### Which of the crystals that contain bismuth has the wanted minimum direct gap

Here I look among 8 crystals that contain bismuth for one with a minimum direct gap of 1.24 eV within 0.05 eV, calculating each candidate in turn with RPBE in VASP 6.6.1. I took the crystal structures from earlier relaxations with PBEsol. For every candidate the mean atomic mass is known beforehand:

| candidate | structure | mean atomic mass (u) |
|---|---|---|
| BaNaBi | P-62m | 123 |
| Bi2SeO2 | I4/mmm | 106 |
| Bi2SO2 | I4/mmm | 96 |
| AlBiO3 | R3c | 57 |
| K2BiSbTe4 | C2/m | 115 |
| Na2BiSbTe4 | C2/m | 111 |
| Tl2BiSbTe4 | C2/m | 156 |
| BaSrBi4O12 | P2/m | 70 |

Among crystals that contain bismuth, a higher mean atomic mass has mostly gone with a smaller minimum direct gap in earlier results, and this guides my choice.

First I calculate BaNaBi: 0.46 eV. Too low. I move to a lower mean atomic mass and choose Bi2SeO2 (106 u), which gives 1.55 eV. A linear estimate from the last two results gives a mean atomic mass of about 111 u. The closest remaining candidate is Na2BiSbTe4 (111 u), which yields 1.25 eV. With 1.25 eV, Na2BiSbTe4 is close enough to 1.24 eV. The search took three runs.